This search covers 10 crystals that contain cobalt and targets a maximum zone-centre phonon frequency without LO shift of 255 cm⁻¹ within 6 cm⁻¹. The maximum zone-centre phonon frequency without LO shift is calculated for each candidate in turn, with MACE-MPA-0 in MACE 0.3.16. The table below lists the mean nearest-neighbour distance for every candidate, taken from earlier calculations.

| candidate | structure | mean nearest-neighbour distance (Å) |
|---|---|---|
| Mn2CoCuGe2 | P-6m2 | 2.470 |
| MnCo7 | Pmm2 | 2.473 |
| Sc12MnCoTe4 | P-62m | 2.836 |
| Co5Ru3 | P3m1 | 2.503 |
| Fe3Co2Pt7 | P-4m2 | 2.694 |
| MnFeCo9Pt | P3m1 | 2.506 |
| CoRuB2 | P2_1/m | 2.043 |
| Co2RuMo | P4/mmm | 2.598 |
| CoIrRuSi6 | I4mm | 2.382 |
| Zr7Co6 | R-3m | 2.654 |

Earlier results for crystals that contain cobalt show that those with a larger mean nearest-neighbour distance mostly have a lower maximum zone-centre phonon frequency without LO shift, which guides our choice among them. Fe3Co2Pt7 comes first, and its maximum zone-centre phonon frequency without LO shift is 204 cm⁻¹. The result is below the target. Next is Zr7Co6, with a smaller mean nearest-neighbour distance of 2.654 Å, giving 203 cm⁻¹. The result for Zr7Co6 breaks the rule of thumb, a reminder that the mean nearest-neighbour distance is not the only factor. The search continues. Since the value falls short, we try Co2RuMo, whose mean nearest-neighbour distance is smaller at 2.598 Å. It gives 203 cm⁻¹. The value is too low, and Co5Ru3, having a smaller mean nearest-neighbour distance of 2.503 Å, is therefore examined. It gives 255 cm⁻¹. This crystal is the one we were looking for, and the search ends here after four runs.